At which shear strain between [110] and [001] does the minimum direct gap of Sr2TiO4 (I4/mmm) reach 3.66 eV, within 0.01 eV? We answer this with calculations using HSE06 in VASP 6.6.1. Settings in between cannot be run. The allowed settings are 0, +1.5, +3 and +4.5 %.

The first setting tried is 0 %. It yields 3.74 eV.

The first run used the setting at one end of the range, and its result was too high. Only settings on one side of it are left. The next run uses +1.5 %. It gives 3.72 eV.

We moved toward the target but did not reach it. We continue to +4.5 %. This gives 3.65 eV.

This result matches 3.66 eV within the tolerance. So the search is complete.

By interpolation between the runs, the value 3.66 eV lies at about +4.07 %.

The next table collects the runs described so far. They are listed in the order they were made.

| strain (%) | minimum direct gap (eV) |
|---|---|
| 0 | 3.74 |
| 1.5 | 3.72 |
| 4.5 | 3.65 |